The target is a volume per atom of 15.94 Å³ for CaZn5 (P6/mmm), with a tolerance of 0.10 Å³. The share of Zn replaced by Cu is varied, and each setting is calculated with PET-MAD-S 1.6 in UPET. Only the values 0, 40, 60, 80 and 100 % can be sampled in the calculations.

The starting point is 80 %. It gives 15.12 Å³. Too low so far. To find the direction, a second run is made at 60 %, giving 15.55 Å³. The last two runs, joined by a straight line, point to about 42 %. At 40 %, the nearest available setting, the result is 16.00 Å³. This result lies close enough to the target of 15.94 Å³. The search stops after three runs.